The question addressed is which biaxial strain in the (001) plane brings the mean nearest-neighbour distance of GaHO2 (Pmn2_1) to 1.390 Å, within 0.001 Å. Answers are obtained from PET-OMat-S calculations carried out in UPET. Within this study, a crystal can be evaluated at -1, 0, +1 and +2 % only.

The initial setting is +2 %. This gives 1.414 Å. So far the value is too high. It is known that stretching a crystal usually moves its atoms apart. The search therefore moves to +1 %, and the result is 1.406 Å. A straight line through the last two results reaches the target at about -1.0 %. The nearest available setting, -1 %, gives 1.390 Å. The result lies within the tolerance, so the search is concluded.